## Determination of the share of Na replaced by K at which NaF (rock salt) attains a given volume per atom

The question to be answered is at which share of Na replaced by K the volume per atom of NaF (rock salt) reaches 18.64 Å³, within 0.30 Å³. It is answered by calculations with PBEsol in Quantum ESPRESSO 7.5. Only a limited set of settings is available for the calculations, namely 0, 25, 50, 75 and 100 %.

A starting value of 16.05 Å³ is obtained at 50 %.

The value falls short of the target, but one run does not show which way to go. A further run at 100 % is made, and 18.53 Å³ is obtained. This is within the tolerance, and the search is ended.